Zn2SeS (P3m1): determination of the biaxial strain in the (11-20) plane that yields a specified band gap

This section determines the biaxial strain in the (11-20) plane required for Zn2SeS (P3m1) to reach a band gap of 1.61 eV within 0.02 eV. All runs were performed in GPAW at the r2SCAN level. Calculations are available only at 0, +1, +2 and +3 %.

Starting at 0 % gave 2.03 eV. A value that was too high was obtained with the first run, which used an extreme setting. Settings on one side only are left to be tried. +2 % was run next and yielded 1.76 eV. From a straight line through the last two points, the target is expected at approximately +3.1 %, so the nearest available setting, +3 %, was used next, giving 1.61 eV. This is within the tolerance of the target, and the search was ended after three runs.